Screening crystals that contain phosphorus for a target electronic permittivity

Here we search 12 crystals that contain phosphorus for an electronic permittivity of 10.25, allowing 0.20 either way. Every calculation is an LDA run in VASP 6.6.1, made for one candidate before moving on.

Earlier calculations have provided the band gap for every candidate. These are collected in the following table.

| candidate | band gap (eV) |
|---|---|
| GaPO4 (P3_121) | 4.70 |
| Li3PSe2S2 (Fmm2) | 2.19 |
| Al2InP3 (I-4m2) | 1.42 |
| MgVPO6 (Cm) | 2.12 |
| Li3PSe4 (I-42m) | 1.74 |
| Al2GaP3 (P3m1) | 1.39 |
| AlP (zinc blende) | 1.43 |
| Al3As2P (I-4m2) | 1.31 |
| Al4GaP5 (Imm2) | 1.42 |
| AlGaAsP (Pmm2) | 1.09 |
| Al2InP3 (P3m1) | 1.13 |
| Li3PS4 (I-42m) | 2.72 |

We are guided by earlier results for crystals that contain phosphorus: within this group, a larger band gap mostly goes with a lower electronic permittivity.

Starting with Al2GaP3, the calculation gives 9.06.

Since the value is too low, we choose Al2InP3 (P3m1), with a smaller band gap of 1.13 eV, and obtain 9.05.

The result for Al2InP3 (P3m1) moved away from the target, against the rule of thumb, so the band gap is not all that counts. The search goes on. Since the value is too low, we choose AlGaAsP, with a smaller band gap of 1.09 eV, and obtain 10.35.

This crystal is therefore the one we wanted, found after three runs.